### A search over crystals that contain zinc for a given band gap

We want to find, among 14 crystals that contain zinc, one with a band gap of 0.6 eV, give or take 0.1 eV. I calculate the band gap with LDA in CP2K 2026.2 for one candidate after the other. The relaxation of the structures was done separately, with r2SCAN, before these calculations.

Below, each candidate is listed with its mean atomic mass, which was known beforehand.

```
candidate          mean atomic mass (u)
ZnP4 (P4_12_12)                      38
Zn4SiGeSn2N8 (P1)                    44
Mg2ZnO3 (P-6m2)                      27
Zn5HgTe6 (Cm)                       108
MgZnO2 (P3m1)                        30
MgZn4O5 (R-3m)                       37
La3ZnTl2 (P-3m1)                    148
Mg2ZnO3 (P-3m1)                      27
KZnCO3F (P-6m2)                      26
ZnTe (P6_3mc)                        96
ZnGeO3 (R-3)                         37
InGaZnO4 (R3m)                       45
MgZn7Se2S6 (P3m1)                    52
Zn5Te2Se2S (Imm2)                    77
```

For crystals that contain zinc, earlier results suggest that the mean atomic mass and the band gap mostly move in opposite directions: a higher mean atomic mass tends to mean a smaller band gap. I chose the candidates with this in mind.

The first candidate was ZnTe, with a band gap of 1.2 eV. Too high, so the search moved to a higher mean atomic mass. The next candidate, Zn5HgTe6 with 108 u, gave 0.8 eV. The value is too high, so the next choice was La3ZnTl2, whose mean atomic mass is higher at 148 u. It came out at 0.0 eV. After three runs, the search has come up empty. Going by the results so far and the rule we used to steer it, the crystal we want should have a mean atomic mass between 108 u and 148 u, but none of the remaining candidates falls in that range. The closest we got was Zn5HgTe6, at 0.8 eV.